**Search among crystals of three elements for a target minimum direct gap**

Objective: a minimum direct gap of 1.9 eV ± 0.2 eV among 11 crystals of three elements. Method: r2SCAN in VASP, one candidate per run. For each candidate, the mean nearest-neighbour distance from earlier calculations is as follows.

\begin{tabular}{lr}
\hline
candidate & mean nearest-neighbour distance (Å) \\
\hline
TeSeO4 (Ima2) & 1.7756 \\
Ag2MoO4 (spinel) & 1.9770 \\
GaSnF5 (Immm) & 1.9521 \\
Ge3Sn3N8 (R-3m) & 1.9765 \\
Sr3BiAs (Pm-3m) & 3.1703 \\
CdTiO3 (Pmc2\_1) & 1.9963 \\
Pb4TeS3 (R-3m) & 3.0293 \\
GeSnO4 (I-4) & 1.7832 \\
Ga3In2N5 (R3m) & 1.9949 \\
Ga2InN3 (I-4m2) & 1.9956 \\
ZnCO3 (R-3c) & 1.4538 \\
\hline
\end{tabular}

Among crystals of three elements, a larger mean nearest-neighbour distance has mostly gone with a smaller minimum direct gap in earlier results, and the search uses this to choose the next candidate.

Starting with ZnCO3, the calculated minimum direct gap is 5.3 eV. Above target. The next candidate, CdTiO3, has a larger mean nearest-neighbour distance of 1.9963 Å and returns 2.7 eV. The value exceeds the target. Next is Pb4TeS3, which has a larger mean nearest-neighbour distance (3.0293 Å). Result: 0.8 eV. Status after three runs: no crystal found. The results and the search rule place the mean nearest-neighbour distance of the wanted crystal between 1.9963 Å and 3.0293 Å, and no remaining candidate has a mean nearest-neighbour distance there. Closest so far: CdTiO3, with 2.7 eV.